Locating a crystal with a specified formation energy among crystals that contain silicon

Among 13 crystals that contain silicon, a crystal with a formation energy of -0.60 eV/atom, within 0.10 eV/atom, was sought. Candidates were calculated one after another with PBE in Quantum ESPRESSO. Before the search, the volume per atom of every candidate was available from earlier work, and these values were tabulated as follows.

<table>
<tr><th>candidate</th><th>structure</th><th>volume per atom (Å³)</th></tr>
<tr><td>CoNiRuSi6</td><td>P3m1</td><td>13.77</td></tr>
<tr><td>SiSn</td><td>rock salt</td><td>22.62</td></tr>
<tr><td>Cd3SiO</td><td>Pm-3m</td><td>19.57</td></tr>
<tr><td>ZrHfSiGeO8</td><td>I-4m2</td><td>11.58</td></tr>
<tr><td>MgSiO3</td><td>R32</td><td>8.91</td></tr>
<tr><td>ZrHfSi4</td><td>F222</td><td>16.44</td></tr>
<tr><td>MgZnSi2N4</td><td>Pc</td><td>10.70</td></tr>
<tr><td>VMo3Si4Ge4</td><td>Imm2</td><td>14.30</td></tr>
<tr><td>Ta5Si3</td><td>P6_3/mcm</td><td>16.15</td></tr>
<tr><td>Ca2Hg3Si</td><td>R-3m</td><td>24.22</td></tr>
<tr><td>Mn2FeSi</td><td>Heusler</td><td>11.01</td></tr>
<tr><td>Ca3SiO</td><td>Pm-3m</td><td>20.94</td></tr>
<tr><td>TaSi2Ge3</td><td>P3m1</td><td>22.93</td></tr>
</table>

Among crystals that contain silicon, earlier results had shown that a larger volume per atom was mostly accompanied by a higher formation energy. I used this to choose the next candidate.

1. The calculation for Cd3SiO, the first candidate, gave 0.08 eV/atom.
2. Since the result was too high, the next candidate was chosen with a smaller volume per atom. This was Ta5Si3 (16.15 Å³), which gave -0.50 eV/atom.

It was thus the crystal the search had aimed at, and no further candidates were examined.